Here we search for the biaxial strain in the (001) plane that brings the minimum direct gap of Sc2PbS4 (Pnma) to 1.520 eV, to within 0.006 eV. Each trial is a calculation with PBEsol in VASP. Only -1.2, 0, +1.2 and +2.4 % are available as settings for the runs, and any answer must be chosen from among them.

The first run is made at 0 % and gives a value of 1.625 eV. That lies above the target, and one run alone cannot tell us the direction. A second run at +1.2 % gives 1.577 eV. A straight line through the last two runs reaches the target at about +2.6 %. The nearest setting available is +2.4 %, and it gives 1.522 eV. That result is close enough to the target, 1.520 eV, and the search ends after three runs.

Before moving on, let us collect the runs we have just described in one table, keeping the order in which they were done.

| strain (%) | minimum direct gap (eV) |
|---|---|
| 0 | 1.625 |
| 1.2 | 1.577 |
| 2.4 | 1.522 |